## Matching a wanted elastic constant C11 within crystals of 5 elements

The task is to find, among 14 crystals of 5 elements, one with an elastic constant C11 of 279.46 GPa (within 10.00 GPa). Candidates are calculated one by one using MACE-MPA-0 in MACE 0.3.16. From earlier calculations, we already know the volume per atom of every candidate. The table lists them.

| candidate | volume per atom (Å³) |
|---|---|
| Al2B2AsPN2 (P3m1) | 12.170 |
| ScAlGaInS6 (R3) | 19.965 |
| MgCdGeSnO6 (R3) | 11.322 |
| Ba2LaVCu2O8 (P4/mmm) | 13.445 |
| Mg2Zn2Ge3SnO12 (R3) | 10.608 |
| ZrHfSiGeO8 (I-4) | 10.415 |
| Na2SnBiAsS6 (P3) | 24.653 |
| Ba2Ca2BiSbS (I4mm) | 36.604 |
| Cu4SiGeSn2O12 (R3) | 10.451 |
| NaLiNbSbS6 (R3) | 24.574 |
| ZrHfSnPb3O9 (P3m1) | 14.767 |
| Ba4AlGa3Si4H4 (P3m1) | 20.890 |
| ZrSiGeSnO8 (I-4) | 10.583 |
| ZnCdGePbO6 (R3) | 12.324 |

The choice is guided by earlier results for crystals of 5 elements. There, crystals with a larger volume per atom mostly had a lower elastic constant C11.

The first candidate is Ba2Ca2BiSbS. Its elastic constant C11 comes out at 69.39 GPa. The last result sits below the target. Next comes ScAlGaInS6, with its smaller volume per atom of 19.965 Å³, and it gives 131.08 GPa. The value falls short, so we pick ZrHfSiGeO8, with a smaller volume per atom of 10.415 Å³. Its result is 389.32 GPa. The linear estimate is a volume per atom of about 14.478 Å³. ZrHfSnPb3O9, whose volume per atom is 14.767 Å³, comes nearest and gives 225.86 GPa. By a linear estimate, the target needs a volume per atom of about 13.340 Å³. Among the remaining crystals, Ba2LaVCu2O8 is closest at 13.445 Å³. Its result is 223.13 GPa. The rule of thumb fails for Ba2LaVCu2O8, whose result moved away from the target. The volume per atom is clearly not the whole story. Since the result is too low, we turn to Cu4SiGeSn2O12, which has a smaller volume per atom (10.451 Å³). It gives 284.47 GPa. This crystal meets the target, and we stop.